The goal is a crystal with a band gap of 3.0 eV, within 0.2 eV, from a pool of 13 crystals that contain oxygen. Calculations with mBJ, run in VASP 6.6.1, check the candidates one by one. All geometries had first been relaxed with PBEsol, a different method from the one used here. For each candidate, the table below gives its mean atomic mass, which is known beforehand.

\begin{tabular}{lrr}
\hline
candidate & structure & mean atomic mass (u) \\
\hline
Sr3HfTiO7 & I4mm & 50.1 \\
InCuW2O8 & P2 & 56.2 \\
ZrHfTi2O8 & Pm & 41.1 \\
SrCaZr2O6 & Amm2 & 40.6 \\
YScAl2O6 & Imm2 & 28.4 \\
SiCO4 & P2\_1 & 17.3 \\
HfTiO4 & C2/m & 48.4 \\
Na2TaNbO6 & R3m & 41.6 \\
Cu2GeSnO6 & R3 & 41.4 \\
YScAl2O6 & R3 & 28.4 \\
NaInO2 & R-3m & 42.5 \\
Ag3AsO3 & R3c & 63.8 \\
KInH2O2 & Pm & 31.3 \\
\hline
\end{tabular}

Earlier results for crystals that contain oxygen show that those with a higher mean atomic mass mostly have a smaller band gap. This guides the choice of the next candidate. We begin with SrCaZr2O6. Its band gap comes out as 4.6 eV. The result lies above the target. We move to a crystal with a higher mean atomic mass, HfTiO4 (48.4 u), and get 3.9 eV. If the last two results are joined by a straight line, the target falls at a mean atomic mass of roughly 58.4 u. Of the remaining crystals, InCuW2O8 (56.2 u) is nearest, and it yields 0.6 eV. A linear estimate from the last two results points to a mean atomic mass near 50.5 u. The closest remaining candidate is Sr3HfTiO7, with 50.1 u, and its result is 2.9 eV. This crystal meets the target, and the search stops here.